### Finding the share of C replaced by Ge at which SiC (wurtzite) has a desired lattice parameter a

Calculations with PET-MAD-S 1.6 in UPET were used to locate the share of C replaced by Ge at which the lattice parameter a of SiC (wurtzite) came to 3.07 Å, within 0.04 Å. Only the settings 0, 33.3, 66.7, 83.3 and 100 % were available for the calculations.

The starting point was 33.3 %, with a result of 3.34 Å. With the value above the target and only one run available, the direction was unknown. A second run at 83.3 % gave 3.76 Å. A linear estimate from the last two runs placed the target near 1 %. The run at 0 %, the closest available setting, yielded 3.08 Å. This value fell within the tolerance, so the search was concluded after three runs.